Finding the biaxial strain in the (001) plane that gives In5AsP4 (I-4m2) its wanted density

The task: find the biaxial strain in the (001) plane that gives In5AsP4 (I-4m2) a density of 4.801 g/cm³, within 0.005 g/cm³. We use GFN1-xTB in tblite. Only the settings -1.5, -0.75, 0, +0.75 and +1.5 % are available for a run, and the search stays within them.

We start at 0 % and obtain 4.775 g/cm³. At this point the value is too low. The next run uses -0.75 %, because stretching a crystal usually lowers its density, and it gives 4.802 g/cm³. The search ends here, since the result matches 4.801 g/cm³ within the tolerance. The runs suggest, by interpolation, that exactly 4.801 g/cm³ lies at about -0.722 %.